### Choosing among crystals of three elements by bulk modulus

Using VASP with PBE, we calculate the bulk modulus of 8 crystals of three elements, one at a time, looking for a value of 201 GPa within 7 GPa. For each candidate the mean nearest-neighbour distance is known from earlier work, and the values are shown below.

| candidate | mean nearest-neighbour distance (Å) |
|---|---|
| NaLaO2 (I4_1/amd) | 2.4423 |
| Mg4Te3S (P-4m2) | 2.6979 |
| Al2SbP (P3m1) | 2.4706 |
| Ta2NbN3 (R32) | 2.2319 |
| KNa3Cl4 (Pm-3m) | 2.9549 |
| Ba3SiO (Pm-3m) | 2.9349 |
| HfGeN2 (R-3m) | 2.2837 |
| Na3CuCl4 (P-43m) | 2.4956 |

For crystals of three elements, previous calculations suggest that as the mean nearest-neighbour distance rises, the bulk modulus tends to fall. We choose the next candidate on that basis.

We start with Al2SbP. Its bulk modulus is calculated to be 61 GPa. This is too low, so the next candidate should have a smaller mean nearest-neighbour distance: Ta2NbN3, with 2.2319 Å. It gives 331 GPa. A straight line through the last two results puts the target at a mean nearest-neighbour distance of about 2.3468 Å. Of the remaining candidates, HfGeN2 comes nearest (2.2837 Å), and it gives 161 GPa. Over three runs, no crystal matched. Taking the results and the search rule together, the mean nearest-neighbour distance of the crystal sought ought to lie between 2.2319 Å and 2.2837 Å. No candidate left untried has a value in that range, so the search ends here. The best result was 161 GPa, for HfGeN2.